I want to find the biaxial strain in the (110) plane at which Si (diamond) has a Young's modulus of 143.8 GPa, within 0.6 GPa. For this I use PBEsol in Quantum ESPRESSO 7.5. Keep in mind that the only settings I am able to compute are 0, +1.2, +2.4 and +3.6 %.

The first run, at 0 %, gives 151.7 GPa.

My first run used a setting at one end of the range, and the value came out too high. That leaves settings on one side only, so I try +2.4 % next, which gives 144.1 GPa.

This is close enough to the target of 143.8 GPa, and the search ends after two runs.